The aim is to find, among 8 crystals of space group I222, one with a lattice parameter a of 6.59 Å to within 0.03 Å. Each candidate is calculated in turn with PBEsol in GPAW.

The table below lists the mean atomic mass of each candidate, which is already known:

```
candidate   mean atomic mass (u)
K4CrCuS4                   40.02
GaInTe2                   109.94
GaInSe2                    85.62
AlGaIn2Te4                104.59
GaInS2                     62.17
Al2GaInTe4                 93.61
ZrHf4SnO12                 61.99
GaIn2TlTe4                126.77
```

Among crystals of space group I222, a higher mean atomic mass has mostly gone with a larger lattice parameter a in earlier results, and the search uses this as a guide.

Starting with GaInTe2, we obtain 6.83 Å. This is too high, so the next candidate has a lower mean atomic mass: Al2GaInTe4, with 93.61 u. It gives 6.60 Å. This is within the tolerance, so this crystal is the one sought.